# The strain along [1-100] under uniaxial stress at which In4Se3S (P3m1) reaches a target minimum direct gap

We ask at which strain along [1-100] under uniaxial stress the minimum direct gap of In4Se3S (P3m1) reaches 0.43 eV, within 0.01 eV. We answer this with PBE+D3(BJ) calculations in GPAW 26.7.0. Calculations are available only at -1, -0.5, 0, +0.5 and +1 %.

Our first run uses -1 % and returns 0.46 eV.

A value that is too high results from the first, extreme setting. Only the settings on one side stay in play. -0.5 % follows and gives 0.43 eV.

This agrees with the target within the tolerance, and the search ends.